Among 12 crystals of space group I4/mmm, which one has a basal-plane phonon-limited resistivity at 300 K of 52 μΩ cm, within 1 μΩ cm? We calculate the basal-plane phonon-limited resistivity at 300 K one candidate at a time with PBEsol in the unnamed code. The earlier calculations give us the Drude plasma energy of every candidate, as the table shows:

| candidate | Drude plasma energy (eV) |
|---|---|
| Cu3Pd | 7.04 |
| CuAg3 | 8.93 |
| HfNi2Si2 | 5.38 |
| SrAl4 | 4.39 |
| TaW2 | 6.92 |
| ZrAu2 | 2.44 |
| NiCu3 | 6.17 |
| InAu3 | 7.58 |
| Ag3Pd | 7.32 |
| Au3Pd | 7.19 |
| AuPt3 | 5.94 |
| ZrCu2Si2 | 3.11 |

What guides the choice is a trend in earlier results for crystals of space group I4/mmm: where the Drude plasma energy is higher, the basal-plane phonon-limited resistivity at 300 K is mostly lower.

The first candidate is SrAl4, with a basal-plane phonon-limited resistivity at 300 K of 16 μΩ cm.

The value is too low. The next choice is therefore ZrAu2, which has a lower Drude plasma energy of 2.44 eV, and its result is 52 μΩ cm.

So this is the crystal we were looking for.